Finding the share of Ga replaced by Al that gives Ga4BAs5 (R3m) a chosen density

This search looks for the share of Ga replaced by Al that gives Ga4BAs5 (R3m) a density of 4.391 g/cm³, to within 0.040 g/cm³. Each run is a GFN1-xTB calculation in tblite. The possible settings are 0, 25, 62.5 and 75 %. Values between them were not calculated.

At 0 %, the first result is 4.984 g/cm³. A result that is too high at an extreme setting leaves settings on one side only. The search therefore continued with 62.5 %. This run gave 4.409 g/cm³. The result lies within the tolerance. No further runs were needed.